Which of 8 crystals that contain copper has a density of 6.19 g/cm³, within 0.10 g/cm³, is settled here by calculating the candidates one after another with SevenNet-l3i5 in SevenNet 0.13.0.

Each candidate's mean atomic mass is known in advance, as the following table shows.

```
candidate  structure  mean atomic mass (u)
ZnNiCu2       P4/mmm                  62.8
InCu6Sn       P4/mmm                  76.9
GaInCuO4         R3m                  44.6
Cu6SnSb       P4/mmm                  77.7
KCuBi2O6         R32                  61.7
CuAuSn2         Pmma                 124.5
Co3Ni2Cu3       P2/m                  60.6
NaCuRe2O8        I-4                  48.9
```

As earlier results for crystals that contain copper show, those with a higher mean atomic mass tend to have a higher density, which serves as a guide in choosing candidates.

A first calculation for Co3Ni2Cu3 yields 9.04 g/cm³. With the value too high, GaInCuO4 follows, having a lower mean atomic mass of 44.6 u. It gives 6.19 g/cm³. After two runs, GaInCuO4 is found to meet the target of 6.19 g/cm³ with 6.19 g/cm³.